This page records a search among 11 crystals that contain indium for a volume per atom of 20.127 Å³ (tolerance 0.500 Å³). Calculations were done one by one with SevenNet-0 in SevenNet 0.13.0.

The candidates, with their known mean atomic mass:

<table>
<tr><th>candidate</th><th>structure</th><th>mean atomic mass (u)</th></tr>
<tr><td>In5AsP4</td><td>I-4m2</td><td>77.3</td></tr>
<tr><td>InNi2Sb</td><td>P-6m2</td><td>88.5</td></tr>
<tr><td>CaIn2SbP</td><td>P6_3mc</td><td>84.5</td></tr>
<tr><td>Sc3Al2InN6</td><td>C2/m</td><td>32.3</td></tr>
<tr><td>AlIn3P4</td><td>P-43m</td><td>61.9</td></tr>
<tr><td>In4CdAs4S</td><td>R3m</td><td>90.3</td></tr>
<tr><td>AlGaIn2S6</td><td>R3</td><td>51.9</td></tr>
<tr><td>GaInSbAs</td><td>Pmm2</td><td>95.3</td></tr>
<tr><td>In4As3P</td><td>Cm</td><td>89.4</td></tr>
<tr><td>GaIn3Sb2As2</td><td>P3m1</td><td>100.9</td></tr>
<tr><td>In7As2P3N2</td><td>Cm</td><td>76.8</td></tr>
</table>

For crystals that contain indium, earlier results point to a pattern: a higher mean atomic mass usually comes with a larger volume per atom. That is what I went by here.

I began with In7As2P3N2 and got 23.676 Å³.

Since the result is above the target, I picked AlIn3P4, with a lower mean atomic mass of 61.9 u. Its result is 24.911 Å³.

For AlIn3P4 the value went the wrong way despite its mean atomic mass. The rule of thumb does not hold every time, and I carried on. To bring the value down I chose AlGaIn2S6, with a lower mean atomic mass (51.9 u). It gives 20.391 Å³.

That matches the target of 20.127 Å³ within the tolerance, so this crystal is the one, found after three runs.